Which of 9 crystals of three elements has a minimum direct gap of 6.2 eV, within 0.1 eV? The minimum direct gap is calculated with HSE06 in VASP 6.6.1, one candidate at a time. Structural relaxation preceded these calculations and used r2SCAN+D3(BJ). For each candidate, the mean atomic mass is already available:

```json
[
  {"candidate": "W2TeSe3", "structure": "P3m1", "mean atomic mass (u)": 122},
  {"candidate": "MoTeS", "structure": "R3m", "mean atomic mass (u)": 85},
  {"candidate": "BiSbSe3", "structure": "C2/m", "mean atomic mass (u)": 114},
  {"candidate": "Hf3TiS8", "structure": "P2/m", "mean atomic mass (u)": 70},
  {"candidate": "MgAl2H8", "structure": "P-3m1", "mean atomic mass (u)": 8},
  {"candidate": "MgSn3O4", "structure": "I4mm", "mean atomic mass (u)": 56},
  {"candidate": "GeSeS", "structure": "P3m1", "mean atomic mass (u)": 61},
  {"candidate": "Sb2TeSe2", "structure": "R-3m", "mean atomic mass (u)": 106},
  {"candidate": "ZnHgSe2", "structure": "R3m", "mean atomic mass (u)": 106}
]
```

Earlier results for crystals of three elements show that those with a higher mean atomic mass mostly have a smaller minimum direct gap. This guides the choice among the candidates.

The search starts with ZnHgSe2, which gives 0.8 eV.

The value is too low. With a lower mean atomic mass of 56 u, MgSn3O4 is next and gives 2.3 eV.

This is too low, so the next candidate has a lower mean atomic mass: MgAl2H8, at 8 u. It gives 6.2 eV.

Its result meets the target of 6.2 eV within the tolerance, and the search among the crystals ends.